The aim is to identify the biaxial strain in the (0001) plane for which NbMoCN (R3m) exhibits a mean nearest-neighbour distance of 2.152 Å within 0.001 Å. The calculations employ PET-OMat-S as implemented in UPET 0.3.1. Runs could be performed exclusively at -3, -2, -1 and 0 %, and no intermediate settings were considered.

An initial calculation at 0 % yields 2.159 Å. The value obtained so far is too high. Since stretching a crystal usually moves its atoms apart, the next run used -1 %, which gave 2.151 Å. The value thus meets the target of 2.152 Å within the stated tolerance, and the search ends here after two runs. Between the runs, a value of exactly 2.152 Å is expected near -0.87 %.